The question is at which thickness of a film with (001) faces the band gap of AgCl (rock salt) equals 1.163 eV, to within 0.020 eV. It is answered by LDA calculations carried out in GPAW. The crystal structures were relaxed beforehand with r2SCAN. Runs are available only at the following settings: 5.4, 10.9, 16.3 and 21.8 Å.

Starting at 16.3 Å, the result is 0.720 eV. Result too low. To establish the direction, the next run is at 21.8 Å: 0.676 eV. Since the last step increased the deviation, the search moves to 5.4 Å, on the other side. It gives 1.153 eV. The search is terminated: the tolerance is satisfied after three runs.